# The biaxial strain in the (001) plane that gives CuO (P4_2/mmc) a chosen volume per atom

The question here is at which biaxial strain in the (001) plane the volume per atom of CuO (P4_2/mmc) reaches 10.99 Å³, within 0.03 Å³. It is answered with PBE calculations in Quantum ESPRESSO. For this question the available runs cover -4.5, -3, -1.5 and 0 % only.

A first calculation at -3 % returns 10.79 Å³. The value so far is too low, and since stretching a crystal usually gives it more volume, the next setting to try is 0 %, which gives 11.19 Å³. By a linear estimate from the last two runs, the target should lie near -1.5 %. Using the closest available setting, -1.5 %, gives 10.97 Å³. With this the result falls inside the tolerance, so no further runs are needed.

All runs from the steps above are collected in the table below, kept in the order in which they were done.

| strain (%) | volume per atom (Å³) |
|---|---|
| -3 | 10.79 |
| 0 | 11.19 |
| -1.5 | 10.97 |